Among 10 crystals of two elements, we seek one with a minimum direct gap of 1.942 eV (within 0.050 eV). Candidates are calculated singly, with r2SCAN+rVV10 in the unnamed code, until one meets this.

The following table shows the volume per atom of the candidates, as found in earlier calculations.

```
candidate  structure  volume per atom (Å³)
WS2              R3m                 18.12
ZnTe          P6_422                 25.48
Si4Ge            R3m                 20.49
As2Se3          C2/m                 24.15
BAs             Fmm2                 18.95
SnTe            Pnma                 32.27
WTe2        P6_3/mmc                 25.69
Al2O3            R3m                  9.00
ScN        rock salt                 11.31
InSe           P-6m2                 29.44
```

The choice is guided by earlier results for crystals of two elements, in which those with a larger volume per atom mostly have a smaller minimum direct gap. First, InSe is calculated, giving 0.801 eV. That is too low, so the next candidate is a crystal with a smaller volume per atom: As2Se3, whose volume per atom is 24.15 Å³. It gives 0.820 eV. Since the value falls short of the target, the next candidate should have a smaller volume per atom. This is BAs, at 18.95 Å³, which yields 0.850 eV. As the result lies below the target, the next choice is Al2O3, with a smaller volume per atom of 9.00 Å³. It gives 5.058 eV. From the last two results, a straight line suggests a volume per atom of about 16.37 Å³. The remaining candidate closest to this is WS2 (18.12 Å³), giving 1.976 eV. That matches the target, 1.942 eV, and the search ends here.